Calculations with PET-MAD-S 1.6 in UPET 0.3.1 are used to find the biaxial strain in the (001) plane that brings the volume per atom of Si4Sn (I-4m2) to 22.55 Å³, within 0.05 Å³. Calculations can be done at -2, -1, 0, +1 and +2 % and at no other setting.

The first run, at 0 %, gives 22.79 Å³.

It is known that stretching a crystal usually gives it more volume. With the current value too high, the search continues at -2 %, which yields 22.28 Å³.

A linear estimate from the last two runs puts the target at about -0.9 %. The nearest available setting, -1 %, gives 22.53 Å³.

With this value the target of 22.55 Å³ is met, and no further run is needed.